Finding the biaxial strain in the (100) plane that gives MoP2 (Cmc2_1) a chosen density

Calculations with HSE06 in the unnamed code are used to find out at which biaxial strain in the (100) plane the density of MoP2 (Cmc2_1) equals 6.16 g/cm³, within 0.02 g/cm³. Only the following settings are available for runs: -2, -1, 0, +1 and +2 %.

Starting at +2 %, we find 5.90 g/cm³. Here stretching a crystal usually lowers its density. With the value so far too low, that places the next run at 0 %, and the result there is 6.07 g/cm³. Drawing a straight line through the last two results, we expect the target near −1.1 %. We run at −1 %, the closest setting available, and obtain 6.16 g/cm³. This result is close enough to the target of 6.16 g/cm³, and we stop here after three runs.